# Transverse strain of SiGe3 (P-4m2) as a function of strain along [100] under uniaxial stress

The aim is the strain along [100] under uniaxial stress giving SiGe3 (P-4m2) a transverse strain of -0.41 %, within 0.04 %, found by GFN1-xTB calculations in tblite. Values exist only at -1.5, -0.75, +0.75 and +1.5 %, with no intermediate settings.

The search starts at -0.75 %, with 0.21 %.

The value so far is too high. Since a crystal that is stretched in one direction usually shrinks across it, the next run uses +1.5 %, which gives -0.42 %. The search ends at +1.5 %, where the value of -0.42 % meets the target.